The question was at which biaxial strain in the (0001) plane the volume per atom of Zn2TeS (R3m) would reach 24.942 Å³, within 0.040 Å³, and we answered it with PBE calculations in SIESTA 5.4.2. Only the settings 0, +0.75, +1.5 and +2.25 % are admissible for the calculations.

The first run, at +0.75 %, gave 24.705 Å³. Since stretching a crystal usually gives it more volume, and our value was too low, we went to +2.25 % next. It came out at 25.224 Å³.

The linear estimate from the last two runs put the target at about +1.43 %, so we went to +1.5 %, the nearest available setting. That gave 24.965 Å³. That met the target. At +1.5 % we had 24.965 Å³, close enough to 24.942 Å³, after three runs.